### Finding the biaxial strain in the (0001) plane at which MnFeC2O6 (R-3) has the desired density

This search concerns MnFeC2O6 (R-3): which biaxial strain in the (0001) plane brings its density to 3.806 g/cm³, within 0.008 g/cm³? Each run is a calculation with PBE in Quantum ESPRESSO. Only the settings -1.5, 0, +1.5 and +3 % are available for runs.

Starting at 0 %, the result is 3.752 g/cm³. As stretching a crystal usually lowers its density, and the present result is too low, the setting −1.5 % lies on the appropriate side. Its run gives 3.805 g/cm³. This value meets the tolerance, and no further runs are needed.